Finding the pressure at which HfTa2SiC2 (P-3m1) reaches a target mean nearest-neighbour distance

For HfTa2SiC2 (P-3m1), we look for the pressure that brings the mean nearest-neighbour distance to 2.290 Å, within 0.001 Å. The runs are done with r2SCAN in VASP 6.6.1. Runs can only be done at 0, 2.5, 5 and 10 GPa. Nothing in between is available.

A first run at 2.5 GPa gives a value of 2.284 Å. We know that pressure usually brings the atoms closer together. With the value so far too low, the next setting to try is 0 GPa. It gives 2.291 Å. This meets the tolerance, which ends the search after two runs.